The task is to find, among 14 crystals that contain gallium, a crystal whose effective hole mass is 0.374 mₑ within 0.010 mₑ. We use PBE+D3(BJ) in VASP and calculate one candidate after the other.

For each candidate, the band gap is known from earlier calculations, as shown in the table.

| candidate | structure | band gap (eV) |
|---|---|---|
| GaAlP2 | P3m1 | 1.50 |
| GaInSeS | Pm | 0.70 |
| AlGaO3 | R3c | 3.80 |
| Ga2In4Se3S3 | Cm | 1.14 |
| GaIn3S4 | Cm | 0.84 |
| GaInSe2 | R3m | 0.33 |
| Ga3In9TeSe6S5 | P31m | 0.58 |
| Al7GaTe4Se4 | R3m | 0.59 |
| Al4Ga2Sb3As3 | Pm | 0.44 |
| GaInSe2 | C2/m | 0.66 |
| Al2GaB3As3N3 | P-62m | 0.53 |
| GaS | P-6m2 | 1.54 |
| AlGa4In3S8 | P3m1 | 1.23 |
| Ga2TeSe | P6_3mc | 0.34 |

We pick candidates with one trend in mind. In earlier results for crystals that contain gallium, a larger band gap mostly came with a larger effective hole mass.

1. Starting with Al7GaTe4Se4, we get an effective hole mass of 0.312 mₑ.
2. Since we are below the target, we move to a larger band gap and try GaInSeS, with a band gap of 0.70 eV. This gives 0.243 mₑ.
3. The result for GaInSeS is further off, although the rule of thumb said otherwise. This shows that the band gap does not tell the whole story. We go on. Since we are below the target, we move to a larger band gap and try Ga2In4Se3S3, with a band gap of 1.14 eV. This gives 0.368 mₑ.

That meets the target of 0.374 mₑ within the tolerance, so this is the crystal we wanted.